Among 12 crystals of space group R3m, one with a longitudinal speed of sound of 6.578 km/s to within 0.200 km/s was sought. Candidates were calculated one at a time with PET-OMat-S+D3(BJ) in UPET.

Each candidate's mean nearest-neighbour distance has been obtained in earlier calculations. The values are summarised in the following table.

| candidate | mean nearest-neighbour distance (Å) |
|---|---|
| LiAgCl2 | 2.3772 |
| Cs4CdAsP | 3.1174 |
| InAlSb2 | 2.7058 |
| SiGeSn2 | 2.6169 |
| MgAlSbTe | 2.6915 |
| AlIn3Sb3P | 2.5889 |
| Ga4InSbAs4 | 2.4965 |
| Cd2AsI | 2.6817 |
| Zn2BeS3 | 2.2052 |
| Al4AsP3 | 2.3700 |
| B4AsP3 | 1.9564 |
| Al2AsP | 2.3847 |

Among crystals of space group R3m, a larger mean nearest-neighbour distance has mostly gone with a lower longitudinal speed of sound in earlier results, and the choice of candidates follows this trend.

Calculation starts with Cs4CdAsP, which gives 2.359 km/s. Since the value is below the target, the next choice is AlIn3Sb3P, whose mean nearest-neighbour distance is smaller at 2.5889 Å. The result is 3.947 km/s. Below target. Next is Al4AsP3, chosen for its smaller mean nearest-neighbour distance (2.3700 Å), with the result 7.229 km/s. The linear estimate based on the last two results is a mean nearest-neighbour distance of about 2.4134 Å. Of the candidates not yet calculated, Al2AsP (2.3847 Å) lies nearest and yields 6.678 km/s. This crystal is therefore the one sought, and the search ends here.